Screening films with (010) faces that contain nitrogen for a target ionisation energy

Among 11 films with (010) faces that contain nitrogen, we look for one whose ionisation energy is 5.142 eV, give or take 0.090 eV, using PBEsol in the unnamed code to calculate one candidate after another.

Earlier calculations give the mean nearest-neighbour distance of each candidate, as listed below.

```json
[
  {"candidate": "Al2GaIn3N6(010)", "crystal structure": "Cm", "film": "14.9 Å", "mean nearest-neighbour distance (Å)": 1.94},
  {"candidate": "Sc3AlN4(010)", "crystal structure": "C2/m", "film": "4.6 Å", "mean nearest-neighbour distance (Å)": 2.01},
  {"candidate": "Si2CN4(010)", "crystal structure": "P2_1/m", "film": "4.1 Å", "mean nearest-neighbour distance (Å)": 1.51},
  {"candidate": "MgCd3Ge4N8(010)", "crystal structure": "–", "film": "14 Å, Mg at the surface", "mean nearest-neighbour distance (Å)": 1.92},
  {"candidate": "CdGeN2(010)", "crystal structure": "–", "film": "14 Å, Cd at the surface", "mean nearest-neighbour distance (Å)": 1.93},
  {"candidate": "Y2ScInN4(010)", "crystal structure": "C2/m", "film": "5.0 Å", "mean nearest-neighbour distance (Å)": 2.17},
  {"candidate": "Sc4AlN5(010)", "crystal structure": "Immm", "film": "4.4 Å", "mean nearest-neighbour distance (Å)": 2.09},
  {"candidate": "ZnCd3Ge4N8(010)", "crystal structure": "–", "film": "14 Å, Zn at the surface", "mean nearest-neighbour distance (Å)": 1.92},
  {"candidate": "Cd3HgGe4N8(010)", "crystal structure": "–", "film": "14 Å, Hg at the surface", "mean nearest-neighbour distance (Å)": 1.93},
  {"candidate": "GeSn2N4(010)", "crystal structure": "P2_1/m", "film": "8.3 Å", "mean nearest-neighbour distance (Å)": 1.90},
  {"candidate": "Sc4AlInN6(010)", "crystal structure": "C2/m", "film": "9.4 Å", "mean nearest-neighbour distance (Å)": 2.06}
]
```

A pattern from earlier results for films with (010) faces that contain nitrogen helps here: those whose mean nearest-neighbour distance is larger mostly have an ionisation energy that is lower.

Calculated first, Y2ScInN4(010) yields an ionisation energy of 3.404 eV. The result lies below the target. We move to a crystal with a smaller mean nearest-neighbour distance, GeSn2N4(010) (1.90 Å), and get 5.727 eV. A straight-line estimate from the last two runs calls for a mean nearest-neighbour distance of around 1.97 Å. Next comes Al2GaIn3N6(010), the nearest remaining candidate at 1.94 Å, which gives 5.202 eV. That matches the target of 5.142 eV within the tolerance, so the search ends with this crystal.